## A target surface energy among films with (0001) faces

The question is which of 12 films with (0001) faces has a surface energy of 1.404 J/m², within 0.090 J/m². The surface energy is calculated one candidate at a time with MEAM in LAMMPS. Earlier calculations provide one mean nearest-neighbour distance per candidate. The table lists these values.

| candidate | crystal structure | film | mean nearest-neighbour distance (Å) |
|---|---|---|---|
| Ti(0001) | hcp | 13.8 Å | 2.90 |
| Ag(0001) | hcp | 18.8 Å | 2.86 |
| Rh(0001) | hcp | 15.2 Å | 2.68 |
| Pb(0001) | hcp | 14.9 Å | 3.43 |
| Ir(0001) | hcp | 6.7 Å | 2.71 |
| Fe2Ni(0001) | CdI2 type | 12.1 Å | 2.41 |
| MnFe2Ni9(0001) | P-3m1 | 12.1 Å | 2.48 |
| MnFe2(0001) | CdI2 type | 9.7 Å | 2.42 |
| Li(0001) | hcp | 5.0 Å | 2.93 |
| Ni(0001) | hcp | 6.0 Å | 2.47 |
| Al(0001) | hcp | 11.7 Å | 2.83 |
| Pd(0001) | hcp | 6.8 Å | 2.74 |

Within films with (0001) faces, the mean nearest-neighbour distances and surface energies from earlier results mostly move in opposite directions. A larger mean nearest-neighbour distance thus points to a lower surface energy. This guides which candidate is tried next. The first candidate is Ir(0001). Its surface energy comes out as 2.751 J/m². This is too high. A crystal with a larger mean nearest-neighbour distance is next: Li(0001), with 2.93 Å. It gives 0.363 J/m². A straight line through the last two results puts the target at a mean nearest-neighbour distance of about 2.83 Å. Of the crystals left, Al(0001) comes nearest with 2.83 Å, and it gives 0.548 J/m². The target is higher than this result. A candidate with a smaller mean nearest-neighbour distance is therefore chosen. Pd(0001), at 2.74 Å, gives 1.385 J/m². The tolerance is met by this crystal. The search took four runs in total.